Here the question is which of 8 crystals that contain indium has a shear modulus of 91.13 GPa, within 3.00 GPa. To answer it, I calculate the shear modulus with PET-OMat-S in UPET, one crystal at a time.

From earlier calculations I already know the volume per atom of each candidate:

| candidate | volume per atom (Å³) |
|---|---|
| InAgSn (P3m1) | 24.093 |
| In3Au7 (C2) | 19.428 |
| GaInBAs3 (Imm2) | 21.878 |
| ScAl2InN4 (P2/m) | 10.321 |
| YScIn2N4 (I-4m2) | 13.169 |
| Al2GaInSe2S4 (Pm) | 25.436 |
| AlInAs2 (P4/mmm) | 21.333 |
| ZnIn2Se2S2 (Cmm2) | 26.535 |

Earlier results for crystals that contain indium show that those with a larger volume per atom mostly have a lower shear modulus. I use this to guide my choice.

1. I begin the search with ZnIn2Se2S2 and obtain a shear modulus of 20.06 GPa.
2. Too low, so the next candidate should have a smaller volume per atom. I pick AlInAs2, with 21.333 Å³, which gives 29.20 GPa.
3. The result lies below the target. Next I take YScIn2N4, with a smaller volume per atom of 13.169 Å³, and obtain 92.52 GPa.

This crystal meets the requirement, so no further candidates need to be checked.